For GeSnO4 (single layer), the strain along a shortest lattice vector under uniaxial stress is varied until the calculated band gap equals 2.61 eV within 0.01 eV. All runs use PBE in VASP. Calculations are available only at the following settings: -1.6, -0.8, 0, +0.8 and +1.6 %.

The starting point is +1.6 %. The result there is 2.54 eV. With the first run at the limit of the range giving too low a value, the remaining settings all lie on one side of it. Of these, +0.8 % is taken next. The result is 2.61 eV. This meets the tolerance, and the search is complete after two runs.